# Finding the pressure that gives TaNbAl6 (C2/m) a target volume per atom

The target here is a volume per atom of 14.80 Å³ for TaNbAl6 (C2/m), accepted within 0.06 Å³. Runs at different values of the pressure are calculated with MACE-MPA-0 in MACE until one meets it. Runs are available only at the following settings: 0, 2, 4 and 8 GPa.

A first run is made at 0 GPa. It gives 15.34 Å³. So far the value is too high. It is known that pressure lowers the volume per atom, and this points to 2 GPa as the next setting. The run there returns 15.16 Å³.

The last step helped without going far enough, so the search goes on to 4 GPa. There the result is 14.99 Å³. The last two results define a straight line that reaches the target at about 6.2 GPa. Since the closest setting available is 8 GPa, the next run uses it and gives 14.67 Å³. The target of 14.80 Å³ lies between the results for 4 GPa and 8 GPa, which are neighbouring settings, but neither result is within the tolerance. The closest is 8 GPa, with 14.67 Å³. A straight line between the two results reaches the target at about 6.4 GPa.